**Search among crystals that contain gallium for a target minimum direct gap**

Among 13 crystals that contain gallium, one with a minimum direct gap of 3.3 eV within 0.1 eV is searched for. Each candidate is calculated in turn with PBE using the unnamed plane-wave code. Earlier calculations give the following values of mean nearest-neighbour distance for the candidates.

```
candidate          mean nearest-neighbour distance (Å)
AlGaWO6 (P-42_1m)                                1.916
AlGa2N3 (P3m1)                                   1.934
HfGaN2F (P-6m2)                                  1.988
AlGaCu2O4 (P-3m1)                                1.898
YAlGa4N6 (Cm)                                    1.957
Zn6Al3GaO12 (Cm)                                 1.949
GaIn4P5 (I-4m2)                                  2.529
ScAl3Ga2N6 (P3m1)                                1.934
Al3GaSe6 (R3)                                    2.548
Ga5AsP4 (R3m)                                    2.391
YScGaN3 (C2/c)                                   2.194
GaHO2 (Pnma)                                     1.408
LiGaO2 (P6_3/mmc)                                1.834
```

Earlier results for crystals that contain gallium show that those with a larger mean nearest-neighbour distance mostly have a smaller minimum direct gap. This is used to guide the choice of candidates.

First, AlGaWO6 is calculated. Its minimum direct gap is 1.4 eV. The result is too low. GaHO2, whose mean nearest-neighbour distance is smaller at 1.408 Å, follows and gives 3.3 eV. The crystal sought is thus identified after two runs.